For H5C9SClO (P-1), the pressure is varied until the density equals 1.942 g/cm³ within 0.010 g/cm³. All runs use r2SCAN+D3(BJ) in the unnamed code. No settings other than 0, 0.5, 1 and 2 GPa are available for runs.

The search begins at 0.5 GPa, which gives 1.812 g/cm³.

So far the result is too low. It is known that pressure raises the density. The next setting was therefore 1 GPa, which gave 1.862 g/cm³.

A linear estimate from the last two runs puts the target near 1.80 GPa. The closest setting available is 2 GPa, which gives 1.941 g/cm³.

The target is reached within the tolerance, and the search is stopped.